On the biaxial strain in the (0001) plane required for a given density of Ti2TaSiC2 (P6_3mc)

The question is at which biaxial strain in the (0001) plane the density of Ti2TaSiC2 (P6_3mc) reaches 7.274 g/cm³, within 0.009 g/cm³. I approached it with MACE-MPA-0 calculations in MACE. It should be said that the calculations are restricted to 0, +0.75, +1.5 and +2.25 %.

At 0 %, the calculation gives 7.458 g/cm³. Because stretching a crystal usually lowers its density, and the current value is too high, the appropriate next step is +1.5 %. The run there gives 7.336 g/cm³. A straight line through the last two runs reaches the target at about +2.26 %. The nearest available setting is +2.25 %, which gave 7.276 g/cm³. That is close enough to the target of 7.274 g/cm³, and the search concludes after three runs.